This section traces a search for the share of Mo replaced by W at which the formation energy of AlMo4S8 (F-43m) equals -0.7917 eV/atom, within 0.0070 eV/atom, based on PBEsol calculations performed in VASP. No settings other than 0, 25, 50, 75 and 100 % were considered in the runs.

At 50 %, the initial run returns -0.8672 eV/atom. The value is too low, but with only one point the direction is unclear. A run at 100 % gives -0.7964 eV/atom. With the result now inside the tolerance, the search ends. It required two runs in all.